At which pressure does the density of TiSnPb2S6 (Amm2) reach 4.703 g/cm³, within 0.060 g/cm³? This is determined by calculations with PBEsol in Quantum ESPRESSO. No settings other than 0, 1, 2 and 4 GPa were considered in the calculations.

The search is started at 4 GPa, where 5.828 g/cm³ is obtained. The next run used 2 GPa, which gave 5.622 g/cm³. This setting was chosen on the side indicated by physics, since pressure raises the density and the preceding value was too high. Since the target was approached but not reached, the setting is moved further, to 1 GPa. This gives 4.973 g/cm³. The last step did not go far enough, although in the right direction. The next run is made at 0 GPa, yielding 4.719 g/cm³. With 4.719 g/cm³ at 0 GPa, the target is reached. The search required four runs.

In the table below, the runs described above are given in chronological order.

<table>
<tr><th>pressure (GPa)</th><th>density (g/cm³)</th></tr>
<tr><td>4</td><td>5.828</td></tr>
<tr><td>2</td><td>5.622</td></tr>
<tr><td>1</td><td>4.973</td></tr>
<tr><td>0</td><td>4.719</td></tr>
</table>